The aim is to find the pressure at which the lattice parameter a of LiV4BiO12 (P-1) equals 4.865 Å to within 0.005 Å. Calculations were performed with LDA+U in SIESTA 5.4.2. Within this data set, the setting takes the values 0, 2.5, 5, 7.5 and 10 GPa only.

The search starts at 0 GPa, with a result of 4.944 Å.

The value obtained so far is too high, and pressure usually shortens the lattice parameters. The search therefore moved to 5 GPa, where the result is 4.891 Å.

Drawing a straight line through the last two points places the target at about 7.5 GPa. The run at 7.5 GPa, the nearest available setting, gives 4.868 Å.

This meets the target within the tolerance, so the search terminates.

The runs described above are listed below in the order in which they were performed.

| pressure (GPa) | a (Å) |
|---|---|
| 0 | 4.944 |
| 5 | 4.891 |
| 7.5 | 4.868 |